Using PBEsol in VASP 6.6.1, the refractive index was calculated for one candidate at a time, to find which of 10 crystals that contain caesium reaches 2.565, within 0.040. Below, each candidate is listed with its minimum direct gap as found in earlier calculations.

| candidate | structure | minimum direct gap (eV) |
|---|---|---|
| Cs2NaYF6 | Fm-3m | 7.1 |
| Cs2ZrBr6 | Fm-3m | 2.7 |
| CsZnCl3 | cubic perovskite | 1.6 |
| CsRb3H4 | Pm-3m | 2.2 |
| Cs3BrCl2 | P-3m1 | 4.5 |
| Cs2PtCl4 | P4/mmm | 2.1 |
| Cs2NaBiBr6 | Fm-3m | 3.2 |
| CsHgAs3O6 | R3 | 1.8 |
| CsLiNb2O6 | P4/mmm | 1.5 |
| CsInMo2O8 | P-3m1 | 4.2 |

Among crystals that contain caesium, a larger minimum direct gap has mostly gone with a lower refractive index in earlier results, and the search uses this.

Starting with Cs2NaYF6, the calculated refractive index is 1.529. Too low, so we looked for a smaller minimum direct gap. The choice is Cs2ZrBr6, whose minimum direct gap is 2.7 eV, and the result is 1.908. The value falls short, which points to a crystal with a smaller minimum direct gap. Next is CsLiNb2O6 (1.5 eV), giving 2.647. A linear estimate from the last two results points to a minimum direct gap near 1.6 eV. The closest remaining candidate is CsZnCl3, at 1.6 eV, which yields 2.000. The search aimed at 2.565 and ends here without a hit. The results so far, together with the rule used to choose candidates, put the minimum direct gap of the wanted crystal between 1.5 eV and 1.6 eV. No untried candidate lies in that window. Of the crystals computed, CsLiNb2O6 came closest, with 2.647.